## A target volume per atom among crystals that contain indium

The candidates are 17 crystals that contain indium. The goal is a volume per atom of 14.3 Å³, within 0.8 Å³. Each candidate is calculated separately with PBEsol in VASP. The following table lists the mean atomic mass of the candidates, which is already known.

```
candidate           mean atomic mass (u)
In3Sb2P (Imm2)                     103.2
Ga2In4Sb3As2P (C2)                  95.4
MgIn2GeO6 (P-6m2)                   42.3
InSe (CsCl type)                    96.9
ScAl4Ga2InP8 (Pm)                   40.9
In3BN4 (P-43m)                      51.4
LuMgGa3In3 (P-4m2)                  94.1
In4BrN3Cl2 (Cm)                     65.2
GaIn5N6 (Cm)                        60.7
GaInBi2 (R3m)                      150.6
In2Ag2Sn (Cm)                      112.8
MgInP2C2 (Pmm2)                     37.5
Al2In4Sb3P3 (Cm)                    81.0
Ga2InAsP2 (Cm)                      65.2
LiLu4InS8 (F-43m)                   77.0
MgInHC (P4/mmm)                     38.0
Zr2InAuO6 (Pmm2)                    59.0
```

Earlier results cover crystals that contain indium. They show that a higher mean atomic mass mostly comes with a larger volume per atom. The workflow uses this to pick candidates.

The first candidate is GaInBi2. Its volume per atom comes out as 34.8 Å³.

The target is lower than this result. The next choice is Zr2InAuO6, whose mean atomic mass is lower, at 59.0 u. It gives 13.4 Å³.

The linear estimate through the last two points is a mean atomic mass of about 62.9 u. No remaining candidate matches it exactly. GaIn5N6 is nearest, at 60.7 u, and gives 14.8 Å³.

This crystal meets the tolerance. The search among candidates is complete.